The task: find one of 14 crystals of four elements whose minimum direct gap is 2.34 eV, within 0.20 eV. We calculate candidates one by one with HSE06@PBE in GPAW. All structures are first relaxed with PBE. Only then do we compute the values. For all candidates the mean atomic mass is known in advance. Here it is:

```
candidate           mean atomic mass (u)
Mg2SiGeO6 (R3)                      24.5
Si2GeSn3O12 (P1)                    37.6
CsRbICl (P4mm)                      95.2
NaLiIr2O4 (P2/m)                    59.8
SrSn2PbO6 (Pmm2)                    62.8
Zn4TeSe2S (Pm)                      72.4
Mg2Hg2TeSe3 (Cm)                   101.8
Ca2TaInO6 (P4/mmm)                  47.2
CsSnI2Cl (P4/mmm)                  108.2
Sr2ZrHfO6 (Pmna)                    54.1
BaSrMg4P4 (P-3m1)                   44.6
KLiPdBr4 (Pmmm)                     67.4
NaLiBi2F12 (R-3m)                   42.2
Ge2Bi2Te4S (Cm)                    122.9
```

Among crystals of four elements, a higher mean atomic mass mostly goes with a smaller minimum direct gap, as earlier results show. This guides our next pick.

The search begins with NaLiIr2O4, at a minimum direct gap of 3.03 eV.

Too high. Zn4TeSe2S has a higher mean atomic mass, 72.4 u. Its result is 1.51 eV.

Fit a straight line to the last two results. The target sits at a mean atomic mass of about 65.5 u. KLiPdBr4, with 67.4 u, is the best match left and yields 2.26 eV.

So this crystal is the one we want. The search ends.